The task here is to find the biaxial strain in the (001) plane at which SrRu2PbO6 (Amm2) has a density of 8.018 g/cm³, allowing 0.009 g/cm³ either way. The calculations use PBEsol in Quantum ESPRESSO 7.5. For this question, I am limited to 0, +0.8, +1.6 and +2.4 %.

The first run, at +0.8 %, gives 8.147 g/cm³. My result is too high at this point. Since stretching a crystal usually lowers its density, the next setting should be +1.6 %. It gives 8.088 g/cm³. Fitting a straight line through the two latest runs, I estimate +2.55 %. At +2.4 %, the closest setting available, the value is 8.023 g/cm³. The result is close enough to the target, so I end the search after three runs.